Adjusting the share of Si replaced by Ge to set the density of VCoSi (half-Heusler)

In this section, the share of Si replaced by Ge was sought at which the density of VCoSi (half-Heusler) reached 6.0 g/cm³ to within 0.1 g/cm³. The runs were made with SevenNet-l3i5 in SevenNet 0.13.0. Calculations could be performed at 0, 25, 50, 75 and 100 %, and at these settings alone.

A first run was made at 50 %. It gave 6.4 g/cm³. As the result lay above the target and the direction was not yet known, a second run was made at 100 %. This gave 7.1 g/cm³.

The last two runs, joined by a straight line, pointed to about 21 %. The next run was therefore made at 25 %, the nearest setting available, and gave 6.1 g/cm³. The result was therefore close enough to the target of 6.0 g/cm³, and no further runs were made.